Runs with WC in FLEUR determine at which biaxial strain in the (11-20) plane the band gap of Mg2ZnO3 (P-3m1) comes to 2.96 eV, within 0.01 eV. Structural relaxation preceded these calculations and was done with PBEsol. Results can be obtained for -1, -0.5, 0, +0.5 and +1 %, but not for intermediate or other settings.

The run at 0 % comes first and gives 3.08 eV. Too high, and the direction is not yet known. A probe at -0.5 % gives 3.12 eV. Fitting a straight line to the last two runs puts the target near +1.50 %. At +1 %, the nearest available setting, the result is 2.93 eV. The results at 0 % and +1 % bracket the target. A run at +0.5 %, between them, gives 3.00 eV. No available setting reaches the target of 2.96 eV within tolerance. The results for the neighbouring settings +0.5 % and +1 % bracket it, but neither is close enough. The closest is +1 %, with 2.93 eV, and a straight line between the two results reaches the target at about +0.79 %.

The runs, listed in the order in which they were made:

| strain (%) | band gap (eV) |
|---|---|
| 0 | 3.08 |
| -0.5 | 3.12 |
| 1 | 2.93 |
| 0.5 | 3.00 |